### Finding the share of N replaced by C that gives Li2MnN2 (P-3m1) the wanted distance to the site's neighbours

We want the share of N replaced by C at which Li2MnN2 (P-3m1) has a distance to the site's neighbours of 1.968 Å, within 0.001 Å. The calculations for this are done with PBEsol in the unnamed code. Only the settings 0, 4.17, 6.25 and 12.5 % can be used for the runs, so we have to pick from this list.

The first run, at 12.5 %, gives 1.992 Å. Here is what we know so far: the first run used the end of the range, and its value is too high. The remaining settings all lie on one side of it. Trying 6.25 % next, we get 1.987 Å. Since the last step helped but fell short, the next run goes further, to 4.17 %. It gives 1.985 Å. The value moved towards the target but did not reach it, so we continue to 0 % and get 1.968 Å. We have hit the target of 1.968 Å closely enough, so no more runs are needed. In total the search took four runs.